Which of 15 crystals that contain nitrogen has a phonon-limited resistivity at 300 K of 22.46 μΩ cm, within 0.60 μΩ cm? The phonon-limited resistivity at 300 K is calculated with PBEsol in the unnamed plane-wave code, one candidate at a time. Earlier calculations supply the Drude plasma energy for all candidates, which are listed here.

\begin{tabular}{lr}
\hline
candidate & Drude plasma energy (eV) \\
\hline
Hf2N (Pnnm) & 3.950 \\
Zr3CN2 (P-3m1) & 7.210 \\
Ti2N (rutile) & 3.945 \\
Zr2N (Pnnm) & 4.009 \\
ZrTi2N (Cmmm) & 3.562 \\
Sc2ZrN3 (P-3m1) & 5.000 \\
Sc2HfN3 (P-3m1) & 5.383 \\
TiN (NiAs type) & 4.607 \\
Sc2TiN3 (P-3m1) & 4.518 \\
Hf3CN2 (P-3m1) & 7.632 \\
TiN (P6\_3/mmc) & 5.637 \\
Ti3CN2 (P-3m1) & 6.614 \\
TiVN (P4/nmm) & 4.830 \\
Nb2VCN2 (Amm2) & 3.304 \\
TaNb2CN2 (Amm2) & 3.661 \\
\hline
\end{tabular}

The choice rests on earlier results for crystals that contain nitrogen, in which a higher Drude plasma energy mostly comes with a lower phonon-limited resistivity at 300 K.

The first calculation, for Hf3CN2, gives 12.06 μΩ cm. The result is too low. Next is TiVN, whose Drude plasma energy is lower at 4.830 eV, and it gives 15.02 μΩ cm. Too low, so the search moves to a lower Drude plasma energy. Nb2VCN2, at 3.304 eV, gives 26.29 μΩ cm. By a straight line through the last two results, the target lies at a Drude plasma energy of roughly 3.823 eV. Next is Ti2N (3.945 eV), with a result of 20.91 μΩ cm. A linear estimate puts the target near a Drude plasma energy of 3.760 eV, so TaNb2CN2, the nearest remaining at 3.661 eV, comes next. The result is 22.67 μΩ cm. This crystal meets the target within the tolerance, which ends the search.